### Finding the strain along [1-100] under uniaxial stress for a set density in InAs (wurtzite)

This entry finds the strain along [1-100] under uniaxial stress at which the density of InAs (wurtzite) reaches 5.551 g/cm³, within 0.005 g/cm³. Calculations with PET-OMAD-S in UPET 0.3.1 supply each value. Runs are possible at -2, -1, 0, +1 and +2 % only.

The search begins at 0 %, which yields 5.572 g/cm³.

The current value is too high. It is known that stretching a crystal usually lowers its density. This points the search to +2 %, and the run there gives 5.525 g/cm³.

A straight line through the last two runs reaches the target at about +0.9 %. The nearest available setting is +1 %, and it gives 5.549 g/cm³.

The value falls within the tolerance of the target, which ends the search.